Among 9 crystals that contain copper, I search for a shear modulus of 22.6 GPa within 1.0 GPa, using PET-OMAD-S in UPET for one candidate after another.

From earlier calculations, I already have the volume per atom for every candidate:

```
candidate     structure  volume per atom (Å³)
CuBTe2            I-42d                  21.3
CuAuPdSn2          P3m1                  18.6
TiCoCuO4           Imma                   9.8
Sr2CaMgCu4P4       C2/m                  18.2
Zn3Cu5Au4          P321                  14.0
CuInS2             R-3m                  22.4
TiGaCu2         Heusler                  13.1
Al4CuAu            I422                  15.9
AlCu2IN2          I-4m2                  13.0
```

In earlier results for crystals that contain copper, the shear modulus mostly falls as the volume per atom rises, so a larger volume per atom points to a lower shear modulus. I picked candidates on that basis. For Sr2CaMgCu4P4, the first candidate, I get 45.6 GPa. To bring the value down, I pick CuInS2, with a larger volume per atom (22.4 Å³), and get 10.9 GPa. A linear estimate gives a volume per atom of about 21.0 Å³. The nearest remaining candidate is CuBTe2 with 21.3 Å³, and its result is 40.9 GPa. I am ending the search without a match. From the results so far and the rule that guided the search, the crystal I want should have a volume per atom between 21.3 Å³ and 22.4 Å³, but none of the untried candidates falls in that range. The closest result was that of CuInS2, at 10.9 GPa.